BN (zinc blende): finding the volume per atom that gives the wanted pressure

This report tracks a search: we vary the volume per atom for BN (zinc blende) until its pressure reaches 8.4 GPa within 1.0 GPa, calculating with RPBE in VASP. We restrict the search to 5.752, 5.905, 5.959 and 6.046 Å³, since the setup allows runs at these settings only.

Our first run uses 5.959 Å³ and returns 5.6 GPa. The current value is too low, and a smaller volume means a higher pressure. The next run therefore uses 5.752 Å³ and returns 20.0 GPa.

By a linear estimate, the target lies at about 5.919 Å³. The run at 5.905 Å³, the nearest available setting, gives 9.0 GPa. This lies within the tolerance, and the search closes after three runs.

For reference, the table below gives each run described so far, in the order of execution.

| volume per atom (Å³) | pressure (GPa) |
|---|---|
| 5.959 | 5.6 |
| 5.752 | 20.0 |
| 5.905 | 9.0 |